Finding the thickness of a hydrogen-capped film with (0001) faces that gives Ge (P6_3/mmc) the wanted band gap

At which thickness of a hydrogen-capped film with (0001) faces does the band gap of Ge (P6_3/mmc) come to 0.81 eV, within 0.03 eV? Calculations with r2SCAN in VASP answer this. Only the settings 6.6, 9.9, 13.2 and 16.5 Å can be used for the calculations.

The search begins at 16.5 Å. The result is 0.30 eV. The starting setting sat at the edge of what is available, and the value it produced is too low. That leaves only settings on one side. Running 13.2 Å next gives 0.38 eV. The direction was right, but the step was not large enough. A run further on, at 6.6 Å, gives 0.82 eV. With this result inside the tolerance, the search for 0.81 eV is complete after three runs.